Let's find a crystal among 12 crystals that contain nickel whose Debye temperature is 504 K, within 10 K. We run MACE with MACE-MPA-0 on one candidate at a time.

Here is the mean atomic mass of each candidate, known before the search starts.

\begin{tabular}{lr}
\hline
candidate & mean atomic mass (u) \\
\hline
ZrHfNi8As4 (Cmmm) & 74.2 \\
NiCuRu (I4mm) & 74.4 \\
Mn2FeNi (P4/mmm) & 56.1 \\
In2Ni3Au (I4mm) & 100.4 \\
Al2NiS4 (C2/m) & 34.4 \\
MnCo2Ni4PtB8 (Cm) & 43.1 \\
CoNi2IrGe4 (Pm) & 82.4 \\
TiAl2Ni (Heusler) & 40.1 \\
Fe3Co2Ni (P4/mmm) & 57.3 \\
MnCo2Ni4Pt (I4/mmm) & 75.3 \\
Zr3Al3NiCu2 (P-62m) & 60.0 \\
ZnNiBi2 (P-3m1) & 135.5 \\
\hline
\end{tabular}

For crystals that contain nickel, earlier results suggest that a higher mean atomic mass mostly goes with a lower Debye temperature. That tells us which candidate to try.

Our first choice is CoNi2IrGe4, and we get 341 K. As the result falls short of the target, MnCo2Ni4PtB8, with a lower mean atomic mass of 43.1 u, is calculated next and gives 526 K. The result exceeds the target, so a higher mean atomic mass is needed. Mn2FeNi has 56.1 u and gives 416 K. Let's take stock after three runs. Going by the results so far and the rule we used to steer the search, the crystal we want should have a mean atomic mass between 43.1 u and 56.1 u. None of the candidates we haven't tried yet falls in that window, so the search ends here without a match. The closest we got was MnCo2Ni4PtB8, at 526 K.